Finding the biaxial strain in the (010) plane that gives WMo2Si6 (C222) a chosen volume per atom

This search uses PBE in GPAW to find the biaxial strain in the (010) plane at which WMo2Si6 (C222) reaches a volume per atom of 13.765 Å³ within 0.030 Å³. The available settings are -1.5, -0.75, 0, +0.75 and +1.5 %. Any answer therefore has to be one of these values.

Our first calculation is at 0 %. The result is 13.599 Å³. The result so far is too low. Since stretching a crystal usually gives it more volume, the next setting should lie on the side that corrects this, so we ran +0.75 %, which gave 13.755 Å³. That is close enough to the target of 13.765 Å³, and no further runs were needed. In total the search took two runs.